At which pressure does the lattice parameter a of InBN2 (P-4m2) come to 2.926 Å, within 0.001 Å? Calculations with PET-MAD-S 1.6 in UPET 0.3.1 answer this. For this exercise, the available settings are limited to 0, 1.5, 3 and 4.5 GPa.

Starting at 1.5 GPa, the result is 2.918 Å.

So far the result is too low, and it is known that pressure usually shortens the lattice parameters. The search therefore continues with 0 GPa and obtains 2.926 Å.

Since this is within the tolerance, no further runs are needed. In total the search took two runs.